The question here is which of 12 crystals that contain zirconium has a volume per atom of 15.1 Å³, to within 0.3 Å³. I calculated the volume per atom of the candidates one after another with PET-OMat-S, using UPET. The mean atomic mass of each candidate is already known and is listed in the table below.

| candidate | structure | mean atomic mass (u) |
|---|---|---|
| ZrNiSi2 | Pmn2_1 | 51.5 |
| ZrHfMo4 | F-43m | 108.9 |
| ZrTiO4 | P-4m2 | 33.8 |
| ZrCS | C2/m | 45.1 |
| ZrMoN2 | P3m1 | 53.8 |
| Zr2HfNbO8 | R-3m | 48.5 |
| ZrTaCu2 | P4mm | 99.8 |
| BaZrP2O8 | P-3m1 | 34.9 |
| YZr4O10 | I4/m | 40.9 |
| ZrMnCu2 | P4mm | 68.3 |
| Zr3TiN4 | Pm-3m | 47.2 |
| Zr6SiSnB | P-6 | 78.3 |

The choice of candidates was guided by earlier results for crystals that contain zirconium, in which a higher mean atomic mass was mostly accompanied by a larger volume per atom.

I started the search with Zr2HfNbO8, whose volume per atom came out as 11.0 Å³. Since the result is below the target, the next candidate was Zr6SiSnB, with a higher mean atomic mass of 78.3 u. This gave 19.8 Å³. Drawing a straight line through the two most recent points, I expect the target at a mean atomic mass of roughly 62.4 u. I therefore calculated ZrMnCu2, whose mean atomic mass of 68.3 u is the closest left, and obtained 15.2 Å³. The crystal thus meets the criterion, and the search was complete after three runs.